At what biaxial strain in the (11-20) plane does the band gap of InCuO2 (R-3m) come to 0.16 eV, within 0.01 eV? To answer this, we carried out PBEsol calculations with the unnamed code. The setting can take only the values 0, +0.75, +1.5 and +2.25 %, and no other values were available for the calculations.

We started at 0 %, which gives 0.37 eV. Because the first run was made at an extreme setting and its value came out too high, the search can move in one direction only. With +0.75 %, the result is 0.30 eV. The linear estimate based on the last two runs is about +2.25 %. At +2.25 %, the nearest setting available, the result is 0.16 eV. This value is close enough to the target of 0.16 eV, and no further runs are needed.